Problem: from 12 crystals that contain oxygen, find a crystal with a formation energy of -1.4356 eV/atom (tolerance 0.0800 eV/atom). The formation energy is computed with PBEsol in ABINIT for one candidate at a time. For each candidate, the table lists the mean nearest-neighbour distance obtained in earlier calculations.

```
candidate  structure  mean nearest-neighbour distance (Å)
KLiTa2O6          C2                                 2.03
Sr2ZnMoO6       I4/m                                 2.06
Li2TiSiO5     P4/nmm                                 1.74
CaZnC2O6         R-3                                 1.48
Cd2GeSnO6         R3                                 1.98
MgTi2GeO6         R3                                 1.93
BaZr2PbO6       I4mm                                 2.18
BaSrZr2O6      I-42m                                 2.21
LiNO3           R-3c                                 1.43
TiGe2SnO6      Fm-3m                                 2.10
Zr2HfTiO8       C2/m                                 2.01
ZnCO3           R-3c                                 1.45
```

For crystals that contain oxygen, earlier results suggest that a larger mean nearest-neighbour distance usually comes with a lower formation energy, so the choice follows that trend. The calculation for BaZr2PbO6, the first candidate, gives a formation energy of -2.9438 eV/atom. This is too low, so a crystal with a smaller mean nearest-neighbour distance is taken next: Li2TiSiO5, with 1.74 Å. It gives -2.7961 eV/atom. The result is below the target. The next candidate should have a smaller mean nearest-neighbour distance, and LiNO3 (mean nearest-neighbour distance 1.43 Å) gives -1.0641 eV/atom. From a linear estimate, the target corresponds to a mean nearest-neighbour distance of roughly 1.50 Å. We therefore calculate CaZnC2O6, whose mean nearest-neighbour distance of 1.48 Å is nearest to this, and obtain -1.9168 eV/atom. The last two points, taken on a straight line, give about 1.45 Å as the mean nearest-neighbour distance for the target. The nearest remaining crystal is ZnCO3, at 1.45 Å, and it yields -1.4914 eV/atom. This matches the target of -1.4356 eV/atom within the tolerance. The crystal sought has been found.